Using PBEsol in VASP 6.6.1, we went through 10 point defects in crystals that contain aluminium one candidate at a time, looking for one with a substitution energy of 5.447 eV, within 0.200 eV. For reference, the table below lists the change in volume per atom of each candidate, taken from earlier calculations.

| candidate | crystal structure | defect | change in volume (%) |
|---|---|---|---|
| Al4NiRu | R-3m | Cu-doped, cell of 24 atoms | -0.47 |
| AlGa2P3 | P3m1 | Ge-doped, cell of 24 atoms | 0.26 |
| Al2GaInN4 | Pm | Hg-doped, cell of 32 atoms | 2.44 |
| AlGaIn2Sb3As | Amm2 | Si-doped, cell of 32 atoms | 0.11 |
| AlCo2Ni | I4/mmm | Pt-doped, cell of 32 atoms | 1.63 |
| YSc3AlN5 | Cm | C-doped, cell of 30 atoms | 0.72 |
| Sc2AlN3 | P-3m1 | Cd-doped, cell of 24 atoms | 3.85 |
| Zr3TaAl2C2 | P3m1 | B-doped, cell of 32 atoms | 0.91 |
| GaAlN2 | Cm | C-doped, cell of 24 atoms | 1.12 |
| ScAlN2 | R-3m | C-doped, cell of 28 atoms | 0.94 |

For point defects in crystals that contain aluminium, earlier results indicate that the substitution energy is mostly higher where the change in volume per atom is larger. We rely on this when choosing candidates. We begin with Ge-doped AlGa2P3, whose substitution energy comes out at 1.468 eV. This is too low, so we turn to a crystal with a larger change in volume per atom: Pt-doped AlCo2Ni, whose change in volume per atom is 1.63 %. It gives -0.313 eV. Pt-doped AlCo2Ni does not follow the rule of thumb: its result lies further from the target, so the change in volume per atom is not the whole story. The search continues. Being below the target, this calls for a candidate with a larger change in volume per atom. Cd-doped Sc2AlN3, at 3.85 %, gives 5.308 eV. This is within the tolerance of the target value, so this crystal is the one we were looking for, found after three runs.